# A prescribed in-plane stress for Ti2AlN (P6_3/mmc) and the biaxial strain in the (0001) plane required to reach it

The biaxial strain in the (0001) plane at which the in-plane stress of Ti2AlN (P6_3/mmc) attains -8.85 GPa, to within 0.80 GPa, is to be determined. For this purpose, calculations are carried out with PBEsol using the unnamed code. The settings open to calculation are restricted to -2.4, -1.2, +1.2 and +2.4 %.

A first calculation is made at +2.4 %, giving 7.59 GPa.

Because the current result is too high and more stretching needs more tensile stress, the search proceeds to -1.2 %. The value found there is -4.33 GPa.

A straight line drawn through the last two points meets the target at about -2.6 %. The next run is carried out at the nearest available setting, -2.4 %, with the result -9.27 GPa.

Since this falls within the tolerance, the search is complete, three runs having been made.